Crystals that contain silicon: screening for a target minimum direct gap

Which of 11 crystals that contain silicon has a minimum direct gap of 6.7 eV, within 0.2 eV? We calculate the minimum direct gap one candidate at a time with SCAN+rVV10 in VASP 6.6.1. The table shows the formation energy of every candidate, taken from earlier calculations.

| candidate | structure | formation energy (eV/atom) |
|---|---|---|
| Zn2SiSnP4 | I-4 | -0.2868 |
| SiTe2 | I-42d | -0.0255 |
| SiS2 | I-42d | -0.8103 |
| SiO2 | P6_222 | -3.0983 |
| SiSnPb2P4 | I-4 | 0.0802 |
| Li2MgSiSe3S | Cm | -1.1765 |
| SiF3 | Fm-3m | -2.7421 |
| SiO2 | P3_221 | -3.1128 |
| ScSiTe3 | P-31m | -0.7432 |
| CdSiAs2 | I-42d | -0.1489 |
| ScSiS3 | P-31m | -1.4560 |

The search relies on earlier results for crystals that contain silicon, in which a higher formation energy mostly comes with a smaller minimum direct gap. Our first calculation, for SiSnPb2P4, yields a minimum direct gap of 0.6 eV. The last value lies below the target, so the next candidate needs a lower formation energy. We choose SiO2 (P3_221) (-3.1128 eV/atom), which gives 6.8 eV. This crystal is the one the search looks for, so it ends here.